Calculations with r2SCAN in VASP are used to find the strain along [100] under uniaxial stress that gives Ga2In3Sb5 (Cm) a volume per atom of 32.85 Å³, with a tolerance of 0.04 Å³. Runs are available at -2.4, -1.2, 0, +1.2 and +2.4 % and at no intermediate or further settings.

Starting at 0 %, the calculated value is 32.57 Å³. Because stretching a crystal usually gives it more volume, a value that is too low indicates which side to search. The next setting was +2.4 %, and the result was 33.05 Å³. A straight line through the last two runs reaches the target at about +1.4 %. The nearest available setting is +1.2 %, which gives 32.82 Å³. Since this is close enough to 32.85 Å³, the search is complete.